Aim of this experiment: find the biaxial strain in the (0001) plane that brings the volume per atom of WC (WC type) to 10.532 Å³ (tolerance 0.040 Å³). Method: PBE, as implemented in VASP. In this protocol, the allowed settings are fixed to -1.5, 0, +1.5 and +3 %. Intermediate settings cannot be run.

We start at +1.5 % and obtain 10.814 Å³.
Known from physics: stretching a crystal usually gives it more volume. With the current value too high, the search moves to 0 % and obtains 10.552 Å³.
The result is within the tolerance, which completes the search. In total we made two runs.